The target is a shear modulus of 69 GPa, within 2 GPa, among 11 crystals that contain lanthanum. Calculations with SevenNet-0 in SevenNet 0.13.0 were done for one candidate at a time. For each of the candidates, the formation energy is known from previous calculations. These values are given below.

| candidate | structure | formation energy (eV/atom) |
|---|---|---|
| NaLaZr2O6 | P4/mmm | -3.12 |
| La2GaPt2As | Imm2 | -1.19 |
| LaYAl2O6 | P4/mmm | -3.28 |
| La3Y3Nb2O14 | Pm | -3.33 |
| NaLaHf2O6 | P4/mmm | -3.29 |
| NaLaTi2O6 | P4/mmm | -3.08 |
| La2AlGaO6 | C2/m | -3.02 |
| LaAs | rock salt | -1.57 |
| LaS | rock salt | -2.16 |
| KLaHf2O6 | P4/mmm | -3.33 |
| La2C2BrN4Cl | P-1 | -1.29 |

The choice of candidates was guided by earlier results for crystals that contain lanthanum, in which a higher formation energy is mostly accompanied by a lower shear modulus. First, LaYAl2O6 was calculated, and the result is 108 GPa. As this is too high, a crystal with a higher formation energy was needed, and LaS, at -2.16 eV/atom, gives 26 GPa. The value is below the target, so the next candidate has a lower formation energy. This is NaLaZr2O6 (-3.12 eV/atom), which gives 70 GPa. This lies close enough to the target of 69 GPa, so the search ended with this crystal after three runs.